This search looked for the share of P replaced by Sb at which Al2Ga4P3N3 (Pm) had a density of 5.41 g/cm³, within 0.06 g/cm³. All runs used PET-MAD-S 1.6 in UPET 0.3.1. Calculations were possible only at 0, 33.3, 66.7 and 100 %, so the search was restricted to these settings.

We started at 66.7 %, which gave 4.83 g/cm³. The value was below the target. Since a single run gave no direction, we tried 0 % next, which gave 4.25 g/cm³. Because the last step went the wrong way, we ran the calculation at 100 % on the other side and obtained 5.37 g/cm³. With this result inside the tolerance, the search was complete after three runs.